To establish the pressure at which the lattice parameter a of PbBiSbTe4 (I-4m2) equaled 6.2146 Å to within 0.0080 Å, a series of r2SCAN calculations was run in VASP 6.6.1. Only the settings 0, 1, 2, 3 and 4 GPa were available for the calculations.

The first run, at 3 GPa, gave 6.1741 Å. The result was too low, so the next setting was taken on the side indicated by the relation that pressure usually shortens the lattice parameters. 2 GPa was then calculated, giving 6.2106 Å. The target of 6.2146 Å was thus met within the tolerance, and no further runs were made.